## Screening crystals of space group P-4m2 that contain phosphorus for a chosen lattice parameter a

Among 10 crystals of space group P-4m2 that contain phosphorus, we look for a lattice parameter a of 3.97 Å within 0.03 Å. Candidates are run one after another, with AM05 in VASP 6.6.1. Each candidate's mean atomic mass is given here:

```
candidate,mean atomic mass (u)
Ga2AsP,61
GaBP2,36
In3BP2N2,56
GaInP2,62
Ga3BP2N2,39
Ga3CuP2Te2,74
Al2AsP,40
Al3BP2N2,23
Ga3CuP2S2,50
In2AsP,84
```

Earlier results show a trend for crystals of space group P-4m2 that contain phosphorus. A higher mean atomic mass usually comes with a larger lattice parameter a. We choose candidates with this in mind. For Ga2AsP, the first candidate, the lattice parameter a is 3.93 Å. Since the result is too low, the next candidate has a higher mean atomic mass: GaInP2, at 62 u, giving 3.99 Å. This is the crystal we wanted. We stop here.